We ask which of 12 crystals that contain nitrogen has a minimum direct gap of 1.58 eV, within 0.10 eV. The minimum direct gap is calculated with PBE+D4 in CP2K 2026.2, one candidate at a time.

For each candidate, the table below lists the volume per atom obtained in earlier calculations.

| candidate | structure | volume per atom (Å³) |
|---|---|---|
| Li4HN | I4_1/a | 9.625 |
| P3N5 | Imm2 | 9.232 |
| Al2PN | Pmc2_1 | 14.624 |
| AlGa2In3N6 | P31m | 13.448 |
| Sr2NCl | R-3m | 23.043 |
| Ba2H3NO6 | P-62m | 13.683 |
| LiNO3 | R-3c | 9.863 |
| Ga4As2PN | I-4 | 18.812 |
| MgSiN2 | R3m | 10.963 |
| ZnSiN2 | R3m | 10.556 |
| MgSiN2 | I-42d | 10.678 |
| GaInN2 | P3m1 | 13.694 |

For crystals that contain nitrogen, earlier results indicate that the minimum direct gap is mostly smaller where the volume per atom is larger. This relation helps in choosing which candidate to try.

1. We begin with Al2PN, for which the calculation gives 0.75 eV.
2. Since the value is too low, we move to a crystal with a smaller volume per atom, namely MgSiN2 (R3m) at 10.963 Å³. Its result is 1.60 eV.

That crystal meets the target within the tolerance, so the search concludes here, having taken two runs.